**Mean nearest-neighbour distance of BN (single layer) as a function of biaxial strain in its plane**

Target: a mean nearest-neighbour distance of 1.4234 Å for BN (single layer), within 0.0020 Å. Setting varied: biaxial strain in its plane. Method: PBEsol in VASP. Values are available at -1.5, -0.75, 0, +0.75 and +1.5 %. Other settings have no entries.

Run 1 is at -0.75 %. The result is 1.4354 Å. So far the result is too high. We know that stretching a crystal usually moves its atoms apart. This points to -1.5 %, which gives 1.4245 Å. This is within the tolerance. The search ends here.